### Selecting among crystals that contain aluminium by band gap

Which of 10 crystals that contain aluminium reaches a band gap of 1.58 eV, to within 0.20 eV? Candidates are calculated in turn with PBE in Quantum ESPRESSO 7.5. The table below lists the mean nearest-neighbour distance of every candidate, taken from earlier calculations.

```
candidate,mean nearest-neighbour distance (Å)
Al2CO (P-6m2),2.007
Al3As2P (Imm2),2.419
Al4Sb3As (P-43m),2.592
AlH3O3 (P2_12_12_1),1.134
Al3Ag (I4/mmm),2.884
Al2InSbAs2 (Cm),2.545
Ti2AlC (P6_3/mmc),2.305
Al2Ga2InSb5 (R3m),2.706
CaHfAl2O6 (Imm2),1.954
AlMo4P2C (P-3m1),2.346
```

Earlier results for crystals that contain aluminium show that those with a larger mean nearest-neighbour distance mostly have a smaller band gap, and this guides the choice of candidates. First, Al2Ga2InSb5 is calculated, giving a band gap of 0.00 eV. A value that is too low calls for a smaller mean nearest-neighbour distance, so Ti2AlC, whose mean nearest-neighbour distance is 2.305 Å, is calculated next, giving 0.00 eV. The value is too low, which points to a smaller mean nearest-neighbour distance. The next candidate, Al2CO at 2.007 Å, gives 1.72 eV. The search therefore ends here, with this crystal as the one sought.